In this example we have 12 crystals of space group Pmma and want to find one whose density is 4.2 g/cm³, within 0.6 g/cm³. The density is calculated for one candidate at a time, using AM05 in VASP 6.6.1. The following table lists the candidates together with their mean atomic mass, which is already known.

```
candidate  mean atomic mass (u)
HfSnO4                     60.2
Si5Ge                      35.5
PtMo                      145.5
IrW                       188.0
GeSn                       95.7
SiGe                       50.4
RhIrW2                    165.7
AgHgSI                    116.9
MgAl                       25.6
RhW                       143.4
TiPd                       77.1
AgHgSCl                    94.0
```

For crystals of space group Pmma, earlier results suggest that a higher mean atomic mass usually goes together with a higher density. This gives us a useful hint about which candidate to try next. To get started, we calculate AgHgSI and obtain 6.7 g/cm³. The result is too high. Following our rule, we turn to GeSn, which has a lower mean atomic mass of 95.7 u, and obtain 5.5 g/cm³. Estimate by straight line: mean atomic mass ≈ 72.7 u. Next TiPd (77.1 u): 8.5 g/cm³. The result for TiPd has moved away from the target, against our rule of thumb, which shows that the mean atomic mass is not all that matters. We continue the search from here. To bring the value down toward the target, we pick a crystal with a lower mean atomic mass, namely SiGe with 50.4 u. It yields 3.9 g/cm³. SiGe meets the target with 3.9 g/cm³, so the search ends after four runs.